We have 12 films with (11-20) faces. We look for one with an ionisation energy of 4.73 eV, within 0.03 eV. Each candidate is calculated separately with PBEsol, using GPAW 26.7.0. The crystal structures were relaxed beforehand with PBE.

Start with what is known. Earlier calculations give the following band gaps for the candidates.

\begin{tabular}{lrrr}
\hline
candidate & crystal structure & film & band gap (eV) \\
\hline
AlGaInP3(11-20) & P3m1 & 8.0 Å & 1.4 \\
SiGeSn2(11-20) & R3m & 6.5 Å, H-capped & 1.1 \\
AlBPN(11-20) & P3m1 & 7.9 Å & 1.7 \\
Si3Ge(11-20) & P3m1 & 15.6 Å, H-capped & 0.9 \\
MnCdS2(11-20) & R3m & 4.1 Å & 0.6 \\
AlGaPN(11-20) & R3m & 7.1 Å & 0.9 \\
SiGe2Pb(11-20) & R3m & 4.2 Å & 0.5 \\
Pb3TeSeS(11-20) & P3m1 & 8.9 Å & 1.1 \\
CdSnSb2(11-20) & R3m & 4.7 Å & 0.7 \\
GeSn(11-20) & R-3m & 6.6 Å, H-capped & 0.8 \\
AlN(11-20) & wurtzite & 6.3 Å & 2.8 \\
InBP2(11-20) & P3m1 & 7.3 Å & 0.6 \\
\hline
\end{tabular}

What do earlier results tell us? For films with (11-20) faces, the ionisation energy is mostly higher when the band gap is larger. We pick candidates with this in mind.

1. Start with Si3Ge(11-20). Its ionisation energy is 4.31 eV.
2. We are too low. A crystal with a larger band gap should help. AlGaInP3(11-20) has 1.4 eV and gives 5.44 eV.
3. The value is above the target. The next candidate should have a smaller band gap. We take SiGeSn2(11-20), whose band gap is 1.1 eV. The result is 4.73 eV.

So this is the crystal we wanted. The search took three runs.